At what pressure does CdSnO2 (P4mm) have a change in volume per atom of -7.71 %, within 0.40 %? LDA runs in SIESTA 5.4.2 are used to find out. Runs are possible only at 1.5, 3, 4.5 and 6 GPa.

At 1.5 GPa, the first result is -4.35 %. Already at an end of the range, the first run gave a value that is too high. That leaves settings on one side only. Next is 4.5 GPa, which gives -10.64 %. The last two results, joined by a straight line, point to about 3.1 GPa. At 3 GPa, the closest setting, the value is -7.85 %. Close enough to -7.71 %. The search stops after three runs.